# Finding a crystal with a chosen band gap among crystals that contain zinc

Calculations with PBEsol+D3 in PySCF are used to find, among 13 crystals that contain zinc, one whose band gap is 1.510 eV within 0.050 eV. Candidates are taken one at a time. All crystal structures were relaxed beforehand with PBEsol.

The mean atomic mass of each candidate is already known and is listed below.

| candidate | structure | mean atomic mass (u) |
|---|---|---|
| KZnSb | P-6m2 | 75.41 |
| ZnCd3S4 | P-43m | 66.36 |
| ZnCd3Te4 | P-43m | 114.13 |
| Zn3SeS2 | P3m1 | 56.54 |
| Zn2SeS | Cm | 60.45 |
| Zn4TeSe2S | P3m1 | 72.39 |
| ZnCd3Se4 | P-43m | 89.81 |
| Zn3TeSeS | P3m1 | 72.46 |
| ZnSe | zinc blende | 72.18 |
| ZnGa4CdO8 | F-43m | 41.76 |
| Zn2SeS | R3m | 60.45 |
| K4ZnP2 | R-3m | 40.53 |
| Zn2SeS | P-4m2 | 60.45 |

Previous work on crystals that contain zinc shows that a higher mean atomic mass usually goes with a smaller band gap. Within crystals that contain zinc, this serves as a guide when choosing which candidate to calculate.

The search starts with ZnSe, which gives 1.203 eV. The result is below the target, which points to a crystal with a lower mean atomic mass. Zn2SeS (Cm), whose mean atomic mass is 60.45 u, gives 1.534 eV. Being within the tolerance, this crystal satisfies the search, and no further candidates are examined.